# The minimum direct gap across crystals of three elements and how to hit a target

We search 13 crystals of three elements for a minimum direct gap of 2.3 eV, within 0.2 eV, calculating one candidate after another with GLLB-SC as implemented in GPAW 26.7.0. All calculations start from structures that had already been relaxed with r2SCAN+D3(BJ). The mean atomic mass is already known for each candidate and is listed below.

```
candidate         mean atomic mass (u)
W2SeS3 (P2_1/m)                   90.5
BiSb3Te6 (Pm)                    134.0
ZrBrN (Pmmn)                      61.7
HfSeS (P2_1/m)                    96.5
HgPbTe2 (R3m)                    165.7
ZrSeS (C2/m)                      67.4
Bi2TeS2 (R-3m)                   121.9
NbCl3O (P-42_1m)                  43.1
Sn2Se3S (P2/m)                    84.4
InCuBr4 (C2/m)                    83.0
AlB6N7 (Fmm2)                     13.6
Ga4Se3S (Cm)                      68.5
GaInSe2 (P3m1)                    85.6
```

Looking at earlier results for crystals of three elements, a higher mean atomic mass usually comes with a smaller minimum direct gap. The search makes use of this.

The search opens with HfSeS, and its minimum direct gap is 1.7 eV. Too low, so a lower mean atomic mass is called for. The next choice is InCuBr4, at 83.0 u, and it yields 2.2 eV. The result of 2.2 eV for InCuBr4 is close enough to 2.3 eV, so we stop here after two runs.